Among 13 crystals that contain molybdenum, one with a density of states near the Fermi level of 0.66 states/eV per atom (within 0.03 states/eV per atom) is sought. Candidates are calculated one after the other with PBE in CP2K.

The following table lists the previously calculated mean nearest-neighbour distance of each candidate.

```json
[
  {"candidate": "Nb2W2Mo", "structure": "I4/mmm", "mean nearest-neighbour distance (Å)": 2.769},
  {"candidate": "TiNbMo2", "structure": "Heusler", "mean nearest-neighbour distance (Å)": 2.774},
  {"candidate": "Nb2MoSi5Ge", "structure": "Cm", "mean nearest-neighbour distance (Å)": 2.668},
  {"candidate": "Hf2Nb2MoN5", "structure": "I4mm", "mean nearest-neighbour distance (Å)": 2.196},
  {"candidate": "HfNb2MoN4", "structure": "Pmm2", "mean nearest-neighbour distance (Å)": 2.204},
  {"candidate": "W4Mo", "structure": "R-3m", "mean nearest-neighbour distance (Å)": 2.749},
  {"candidate": "Ti2MoSi5Ge", "structure": "Cm", "mean nearest-neighbour distance (Å)": 2.640},
  {"candidate": "HfTi2MoSi4", "structure": "Pmmm", "mean nearest-neighbour distance (Å)": 2.594},
  {"candidate": "HfMoN2", "structure": "P-3m1", "mean nearest-neighbour distance (Å)": 2.236},
  {"candidate": "TaNbMo2", "structure": "Pmmm", "mean nearest-neighbour distance (Å)": 2.776},
  {"candidate": "CoMo", "structure": "WC type", "mean nearest-neighbour distance (Å)": 2.631},
  {"candidate": "ZrMoSi3Ge", "structure": "Amm2", "mean nearest-neighbour distance (Å)": 2.717},
  {"candidate": "RuMo7", "structure": "P2/m", "mean nearest-neighbour distance (Å)": 2.715}
]
```

Since earlier results for crystals that contain molybdenum show that a higher density of states near the Fermi level is mostly found together with a larger mean nearest-neighbour distance, the candidates were chosen accordingly. For Nb2W2Mo, taken as the first candidate, 0.55 states/eV per atom is obtained. The value is too low. A candidate with a larger mean nearest-neighbour distance, TaNbMo2 at 2.776 Å, was calculated next and yields 0.67 states/eV per atom. A value of 0.67 states/eV per atom is found for TaNbMo2, which meets the target. Two runs were made.